# Crystals that contain gallium: locating a crystal with a prescribed formation energy

From 14 crystals that contain gallium, a crystal with a formation energy of -2.1603 eV/atom, within 0.0800 eV/atom, was sought. Each candidate was calculated individually with PBE in VASP.

The mean nearest-neighbour distance of each candidate, known from earlier calculations, is listed below.

```
candidate,mean nearest-neighbour distance (Å)
GdGa3O6 (Cm),1.924
GaSbN2 (P3m1),2.033
Ga4P3F3 (C2),2.098
Y2Al2GaInN6 (P1),1.998
YAl4GaN6 (Cm),1.927
GaInN2 (Pm),2.027
GaIn2As3 (Imm2),2.557
AlGaBiP (Pmm2),2.522
GaInCuO4 (Imma),2.040
AlGaIn2O6 (R3),1.976
Li4AlGa3O8 (C2),1.858
Al2Ga2As2PN (Cm),2.159
Al2Ga3As3P2 (R3m),2.430
ScAlGa6In4N12 (Cm),1.996
```

Among crystals that contain gallium, earlier results showed that the formation energy was mostly higher where the mean nearest-neighbour distance was larger, and candidates were chosen accordingly.

1. For Al2Ga2As2PN, the first crystal calculated, the result was -0.4247 eV/atom.
2. The next candidate, Li4AlGa3O8, was chosen for its smaller mean nearest-neighbour distance of 1.858 Å, because the previous value was too high. It gave -2.2048 eV/atom.

This matched the target of -2.1603 eV/atom within the tolerance, so this crystal was the one being looked for.